Calculations with PBEsol in VASP were used to find the biaxial strain in the (100) plane at which Si2GeO6 (C222) has a band gap of 4.49 eV, within 0.02 eV. Only the settings -2, -1, 0, +1 and +2 % can be computed.

The first run, at 0 %, gave 4.59 eV.

The value was too high, but one run cannot show the direction. We therefore ran a second calculation at −2 % and obtained 4.68 eV.

Drawing a straight line through the last two results gives about +2.2 % for the target. The closest setting available, +2 %, gave 4.35 eV.

The target falls between the values at 0 % and +2 %. A run at the intermediate setting +1 % gave 4.48 eV.

The target of 4.49 eV was met at +1 %, with 4.48 eV, after four runs.

Between the runs, the value of 4.49 eV would be reached at roughly +0.91 %.